The density of crystals of two elements: locating a target value

The question to be answered is which of 14 crystals of two elements has a density of 5.9 g/cm³, within 0.5 g/cm³. The density is calculated for one candidate at a time with LAK in VASP. Values of mean atomic mass, already available for all candidates, are listed here.

| candidate | mean atomic mass (u) |
|---|---|
| TiAl3 (Cu3Au type) | 32 |
| Ta3Ru (Fm-3m) | 161 |
| TaSi (Cmmm) | 105 |
| CuW (CsCl type) | 124 |
| Mo3Si (Pm-3n) | 79 |
| WSi (Cmmm) | 106 |
| Mo3P2 (P4/mbm) | 70 |
| PdSb (zinc blende) | 114 |
| InC (wurtzite) | 63 |
| NbAu2 (P6/mmm) | 162 |
| ZrTe (NiAs type) | 109 |
| Si3Sn (P-4m2) | 51 |
| CdCl2 (Pnnm) | 61 |
| TaAs2 (C2/m) | 110 |

For crystals of two elements, earlier results indicate that the density is mostly higher where the mean atomic mass is higher. This trend is used in choosing the next candidate. The first candidate chosen is CuW. Its density is calculated as 14.7 g/cm³. Since the result exceeds the target, the next candidate should have a lower mean atomic mass. Si3Sn is chosen (51 u), and 3.5 g/cm³ is obtained. If the last two results are joined by a straight line, the target corresponds to a mean atomic mass of roughly 67 u. Among those not yet calculated, Mo3P2 (70 u) is nearest, and the result is 8.0 g/cm³. The linear estimate from the last two results is a mean atomic mass of about 61 u. Since CdCl2, at 61 u, is the closest candidate remaining, it is calculated next, giving 4.0 g/cm³. Drawing a straight line through the two most recent results places the target near a mean atomic mass of 65 u. The candidate closest to this is InC (63 u), which yields 6.0 g/cm³. This crystal meets the target within the tolerance, and no further candidates are examined after five runs.